Calculations with PBE in VASP 6.6.1 determine the pressure at which the volume per atom of Ba2HfTiO6 (P4/mmm) comes to 13.70 Å³, within 0.04 Å³. Runs are available only at 0, 3, 6, 9 and 12 GPa.

At 9 GPa, the first result is 13.28 Å³. It is known that pressure lowers the volume per atom. The value so far being too low, 3 GPa was chosen next and gave 13.72 Å³. The value is close enough to the target, so no further run is needed. The search took two runs. By interpolation, the value of exactly 13.70 Å³ corresponds to about 3.27 GPa.